**A target maximum zone-centre phonon frequency without LO shift among crystals that contain lithium**

PBEsol calculations in VASP are run on 12 crystals that contain lithium, one at a time, until one shows a maximum zone-centre phonon frequency without LO shift of 469.65 cm⁻¹ within 20.00 cm⁻¹.

The mean atomic mass of each candidate is known in advance and given below.

```
candidate	structure	mean atomic mass (u)
LiRuP	P-62m	46.3
Li2ZnGeO4	C2/m	27.0
Li2AgPb	F-43m	82.2
CsLiSe	P4/nmm	72.9
Li3SbTe4	Pm-3m	81.6
Li6NCl3	P-3m1	16.2
LiAuSn	P6_3/mmc	107.5
LiAg2Sb	Heusler	86.1
Li2InPTe	P4/mmm	57.5
BaLi4Se2I2	P4/mmm	64.1
BaLi3GaTe4	P-43m	82.0
LiAg7O4	C2/m	68.8
```

Among crystals that contain lithium, a higher mean atomic mass has mostly gone with a lower maximum zone-centre phonon frequency without LO shift in earlier results, and the search uses this.

We begin with Li2AgPb. Its maximum zone-centre phonon frequency without LO shift comes out as 315.70 cm⁻¹. The result lies below the target. A crystal with a lower mean atomic mass comes next, Li2InPTe (57.5 u), and gives 445.57 cm⁻¹. The last two results, joined by a straight line, point to a mean atomic mass of roughly 52.9 u. Among those left, LiRuP is closest at 46.3 u, and its result is 519.70 cm⁻¹. The search is complete without a hit. Its guiding rule, applied to the results, places the mean atomic mass of the wanted crystal between 46.3 u and 57.5 u. All untried candidates fall outside this window. The closest value, 445.57 cm⁻¹, was found for Li2InPTe.